## Which of the crystals of space group C222_1 has the target band gap?

This search covers 11 crystals of space group C222_1. The goal is a band gap of 2.90 eV within 0.20 eV, and we calculate candidates one at a time using HSE06@PBE in GPAW. The geometries come from an earlier relaxation with PBE.

The following table gives the known mean atomic mass of each candidate.

```
candidate   mean atomic mass (u)
Zn5Te2SeS2                 72.52
SiPbO4                     49.88
AlGaBN3                    24.92
AlGaBSb3                   78.80
AlGaBP3                    33.41
Cd2HgTe3                  134.70
AlGa2In2N5                 46.61
GeO2                       34.88
Si3GeC2                    30.15
GaPO4                      27.45
MgZn2O3                    33.84
```

Among crystals of space group C222_1, a higher mean atomic mass has mostly gone with a smaller band gap in earlier results. We use that to guide the choice.

Our first calculation is for GeO2 and gives 5.12 eV.

The result is too high, so the next mean atomic mass should be higher. AlGaBSb3 has 78.80 u. It gives 0.99 eV.

Following a straight line through the two latest results, we aim for a mean atomic mass of about 58.49 u. That points to SiPbO4 (49.88 u), which gives 2.85 eV.

This crystal meets the requirement, which finishes the search after three runs.